The question is which of 16 crystals of four elements has a minimum direct gap of 3.499 eV, within 0.100 eV. The minimum direct gap was calculated for one candidate at a time, with r2SCAN in GPAW 26.7.0. The table below gives the mean nearest-neighbour distance of the candidates, taken from earlier calculations.

| candidate | mean nearest-neighbour distance (Å) |
|---|---|
| Sc2AlInN4 (I-4m2) | 2.135 |
| AlGa3In2As6 (P3m1) | 2.483 |
| SnPbCl2F2 (P4mm) | 2.670 |
| Sc2BeP2Se (P-6m2) | 2.333 |
| K2InAgF6 (Fm-3m) | 2.303 |
| NaAl2AgTe4 (I-4) | 2.700 |
| K2CdSiS4 (I-42m) | 2.423 |
| SrGaGeH (P3m1) | 2.128 |
| Cd6Te3Se2S (P3m1) | 2.684 |
| La2ScTaO7 (Cmmm) | 2.137 |
| ZnCd2HgTe4 (P3m1) | 2.765 |
| KMgBiH6 (P3m1) | 1.913 |
| Ti4Pb2O9F2 (C2/m) | 1.986 |
| AlGa2SbP2 (I-4m2) | 2.436 |
| Sr2MgTeO6 (Fm-3m) | 2.097 |
| Sc2PbB2O7 (R32) | 1.604 |

Earlier results for crystals of four elements show that those with a larger mean nearest-neighbour distance mostly have a smaller minimum direct gap, and this is used to guide the choice of candidates.

Starting with La2ScTaO7, the result is 3.246 eV.

The value is too low. Moving to a smaller mean nearest-neighbour distance, the next candidate was Sr2MgTeO6, with 2.097 Å, and it gave 3.578 eV.

This is the crystal in question, and the search ends after two runs.